Using PBE in VASP, we looked for the thickness of a film with (010) faces at which the band gap of Cd3HgSe2S2 (Cm) equals 1.9 eV to within 0.1 eV. Runs are only possible at the following settings: 4.3, 6.5, 8.6 and 10.8 Å.

Starting from 6.5 Å, the result is 1.6 eV. This is too low, and a single run does not tell us which way to go, so a second run is made at 8.6 Å. It gives 1.3 eV.

The value changed in the wrong direction, so we go to the other side, to 4.3 Å, and get 2.0 eV. With that, the result sits within the tolerance of the target, and the search closes after three runs.

The runs discussed so far are summarised below, from first to last.

```
thickness (Å)  band gap (eV)
6.5                      1.6
8.6                      1.3
4.3                      2.0
```